## In-plane stress of Zn3HgS4 (P3m1) as a function of biaxial strain in the (0001) plane

For Zn3HgS4 (P3m1), the biaxial strain in the (0001) plane is varied until the in-plane stress is within 0.2 GPa of -1.9 GPa. All runs use CHGNet 0.3.0 in the chgnet package. The permitted settings are -2, -1, +1 and +2 %. No other values can be requested.

At +2 %, the first calculation yields 1.7 GPa.

The current value is too high. Since more stretching needs more tensile stress, the next setting is -1 %, which gives -0.9 GPa.

A linear estimate based on the last two runs gives -2.2 %. The closest available setting is -2 %. It yields -1.9 GPa.

The result matches -1.9 GPa within the tolerance. The search ends after three runs.